# ZrSnSe2S2 (single layer): determination of the biaxial strain in its plane that yields a target mean nearest-neighbour distance

This section describes a search for the biaxial strain in its plane that brings the mean nearest-neighbour distance of ZrSnSe2S2 (single layer) to 2.6597 Å, with a tolerance of 0.0010 Å. All runs use PBE in CP2K. The available settings are limited to -1.2, 0, +1.2 and +2.4 %, and no runs are possible at other values.

The first run is made at 0 % and gives 2.6392 Å. So far the result is too low. It is known that stretching a crystal usually moves its atoms apart. The search is therefore moved to +1.2 %, and 2.6492 Å is obtained. A linear estimate places the target at about +2.5 %. Since +2.4 % is the nearest setting available, the next run is made there, with a result of 2.6591 Å. This result is accepted as within the tolerance, and the search is concluded.